At which strain along [1-100] under uniaxial stress does the volume per atom of TiSn3Se8 (P-3m1) reach 24.99 Å³, to within 0.02 Å³? Calculations with MACE-MPA-0+D3(BJ) in MACE 0.3.16 answer this. The available settings are -2, -1, 0, +1 and +2 %, and no others.

Starting at +2 %, the value comes out at 25.04 Å³. 0 % is tried next because the value so far is too high and stretching a crystal usually gives it more volume. The result is 24.78 Å³. The target lies between the results at 0 % and +2 %, so the next run is at +1 %. It gives 24.92 Å³. The results for +1 % and +2 % lie on either side of 24.99 Å³. These are adjacent settings, so there is nothing left to try, and neither is within the tolerance. Of the two, +2 % comes closer with 25.04 Å³. Interpolating linearly gives about +1.6 % for the target.